Finding a target work function among films with (111) faces

Using GPAW 26.7.0 with PBEsol, candidates from 12 films with (111) faces are calculated one by one until one has a work function of 4.149 eV within 0.040 eV.

From earlier calculations, each candidate has a known mean nearest-neighbour distance:

| candidate | crystal structure | film | mean nearest-neighbour distance (Å) |
|---|---|---|---|
| Rb2SbCl6(111) | Fm-3m | 5.8 Å | 2.70 |
| Zr9Tl2Cd(111) | – | 8 Å, Tl at the surface | 3.04 |
| ScIn3(111) | Cu3Au type | 10.3 Å | 3.06 |
| NiSi2(111) | fluorite | 6.2 Å | 2.31 |
| Cd(111) | fcc | 12.6 Å | 3.08 |
| Ga2Au(111) | antifluorite | 7.0 Å | 2.62 |
| Te(111) | Pm-3m | 7.3 Å | 2.99 |
| FePd3(111) | Cu3Au type | 4.4 Å | 2.56 |
| LaMgTi2(111) | – | 9 Å, Ti at the surface | 2.94 |
| Ni3Cu2Si4(111) | – | 9 Å, Cu at the surface | 2.25 |
| NbCo3(111) | Cu3Au type | 6.2 Å | 2.49 |
| W(111) | bcc | 10.9 Å | 2.60 |

Among films with (111) faces, earlier results show that a larger mean nearest-neighbour distance mostly goes with a smaller work function, and the choice follows this.

A first calculation, for W(111), returns 4.230 eV.

Since the result exceeds the target, Ga2Au(111) follows, with a larger mean nearest-neighbour distance of 2.62 Å, and yields 4.214 eV.

Too high. Turning to a larger mean nearest-neighbour distance, the next candidate is Rb2SbCl6(111) (2.70 Å), which gives 5.218 eV.

This time the rule fails: Rb2SbCl6(111) moves away from the target, so more than mean nearest-neighbour distance is at play. The search proceeds. Since the result exceeds the target, Cd(111) follows, with a larger mean nearest-neighbour distance of 3.08 Å, and yields 4.160 eV.

This is the crystal that was looked for. It meets 4.149 eV, and the search needed four runs.